## Locating a crystal of specified transverse speed of sound among crystals of space group P-43m

The 17 crystals of space group P-43m considered here are calculated one at a time with PBEsol in VASP, until one gives a transverse speed of sound of 3.8 km/s within 0.2 km/s. The mean atomic mass of each candidate is already known and is listed below.

| candidate | mean atomic mass (u) |
|---|---|
| Mg4AgAu3Sb4 | 106.9 |
| GaB3P4 | 28.3 |
| SiGe3C4 | 36.8 |
| YSc3Pt4Sb4 | 124.3 |
| Al3GaP4 | 34.3 |
| Ti4NiPt3Ge4 | 93.8 |
| Ga4SbP3 | 61.7 |
| Nb4Co4SiGe3 | 71.1 |
| Mg4HfN4 | 36.9 |
| AlGa3Sb4 | 90.4 |
| In4As3N | 87.3 |
| Si5C3 | 22.1 |
| Hf3TiNi4Si4 | 77.5 |
| Be4SO3 | 14.5 |
| Zn3HgSe4 | 89.1 |
| TaNb3Ru4Sb4 | 112.6 |
| Sn3P4 | 68.6 |

For crystals of space group P-43m, earlier calculations indicate that the transverse speed of sound is mostly lower where the mean atomic mass is higher. The selection of candidates follows this trend.

Starting with Sn3P4, one obtains 2.5 km/s. With the result below the target, Mg4HfN4 follows, having a mean atomic mass of 36.9 u, which is lower. Its result is 4.0 km/s. The result falls within the tolerance of the target, so this is the crystal being sought.